Progress on finding the strain along [110] under uniaxial stress that gives LaAlO3 (cubic perovskite) the wanted density

For LaAlO3 (cubic perovskite) we set out to find the strain along [110] under uniaxial stress at which its density reaches 6.47 g/cm³, within 0.01 g/cm³, by calculation with r2SCAN+D3(BJ)-ATM+SOC in the unnamed plane-wave code. The calculations could only be carried out at 0, +1, +2 and +3 %, so the answer has to be read from these settings.

A first run at 0 % yielded 6.58 g/cm³. Since stretching a crystal usually lowers its density, and the value found so far was too high, the search shifted to +2 %, where the result was 6.51 g/cm³. From a linear estimate based on the last two runs we expected the target at about +3.1 %, so we ran at +3 %, the closest setting available, and obtained 6.47 g/cm³. Since this is within the tolerance, the search was complete.